The search covers 13 crystals that contain silver, looking for one with a formation energy of -0.78 eV/atom, within 0.07 eV/atom. Each candidate is calculated separately with r2SCAN+D3(BJ) in the unnamed code.

From earlier calculations, the mean nearest-neighbour distance of each candidate is already known:

```
candidate           mean nearest-neighbour distance (Å)
AlGaAg2O4 (P-3m1)                                 1.987
Mg2AlAgS4 (I-42m)                                 2.334
Ca2AlAgS4 (I-42m)                                 2.410
ThAg2 (P6/mmm)                                    2.949
LiIn2AgS4 (I-4)                                   2.447
AlAgO2 (P3m1)                                     1.968
Sc2CuAgS4 (I-42m)                                 2.364
LiGa2AgSe4 (I-4)                                  2.449
In4CuAg (I422)                                    2.811
Ag2SnSeS2 (Cmc2_1)                                2.455
LiIn2AgSe4 (I-4)                                  2.558
LiIn2AgTe4 (I-4)                                  2.753
AgSe (zinc blende)                                2.543
```

A pattern from earlier results for crystals that contain silver helps here: those whose mean nearest-neighbour distance is larger mostly have a formation energy that is higher. The first candidate is Ag2SnSeS2, with a formation energy of -0.33 eV/atom. The value is above the target, so the next choice is Mg2AlAgS4, with a smaller mean nearest-neighbour distance of 2.334 Å, and it gives -1.34 eV/atom. A straight line through the last two results puts the target at a mean nearest-neighbour distance of about 2.401 Å. Of the crystals left, Ca2AlAgS4 comes nearest, at 2.410 Å, and gives -1.57 eV/atom. With Ca2AlAgS4, the result drifts away from the target instead of toward it, so factors besides mean nearest-neighbour distance play a part. The search moves on. Since the result is too low, the search turns to LiGa2AgSe4, whose mean nearest-neighbour distance is larger at 2.449 Å. Its result is -0.79 eV/atom. That matches the target of -0.78 eV/atom within the tolerance, so the search ends with this crystal.